We look for a density of 1.63 g/cm³, within 0.30 g/cm³, among 14 crystals that contain magnesium. Each candidate is calculated in turn with PBE in VASP.

For every candidate the mean atomic mass is known in advance. It is given in the table below.

| candidate | mean atomic mass (u) |
|---|---|
| Mg3GeN (P6/mmm) | 31.91 |
| Mg4S (I4/mmm) | 25.86 |
| MgPt3N (Pm-3m) | 124.71 |
| LiMgCl2 (P-4m2) | 25.54 |
| Mg5TlO4 (P4/mmm) | 38.99 |
| MgHf2 (P6/mmm) | 127.10 |
| Mg3Se (Immm) | 37.97 |
| Mg4Au (P1) | 58.84 |
| Mg3Cd2Te5 (I-4m2) | 93.57 |
| MgCdF4 (P-6m2) | 35.45 |
| SrMg6Si (Amm2) | 32.69 |
| Y2MgC2 (R-3m) | 45.23 |
| MgCd2TeSe2 (P6/mmm) | 89.11 |
| MgCd2S3 (P3m1) | 57.55 |

Earlier results for crystals that contain magnesium show that those with a higher mean atomic mass mostly have a higher density. This guides the choice of the next candidate. The first candidate is MgCd2S3, with a density of 3.81 g/cm³. The result is too high. We move to a crystal with a lower mean atomic mass, MgCdF4 (35.45 u), which gives 4.22 g/cm³. MgCdF4 does not follow the rule of thumb: its result is further from the target. Other factors besides mean atomic mass play a part, so we go on. Since the value lies above the target, we take LiMgCl2, whose mean atomic mass is lower at 25.54 u. Its result is 1.77 g/cm³. That matches the target 1.63 g/cm³ within the tolerance, and the search ends after three runs.